# Which pressure brings the elastic constant C12 of K (bcc) to a set value?

We look for the pressure that brings the elastic constant C12 of K (bcc) to 20.0 GPa, with a tolerance of 0.9 GPa. Each run uses PBEsol in VASP. For this task, you pick your runs from 0, 2, 4 and 6 GPa and from nothing else.

Run one uses 0 GPa and returns 3.5 GPa.

Since the first run sits at an end of the available range and falls short of the target, the search continues on the one side that is left. The next run uses 2 GPa and gives 9.8 GPa.

The last two runs, joined by a straight line, suggest about 5.2 GPa. The closest available choice is 6 GPa, and it yields 20.5 GPa.

With this result the search is complete.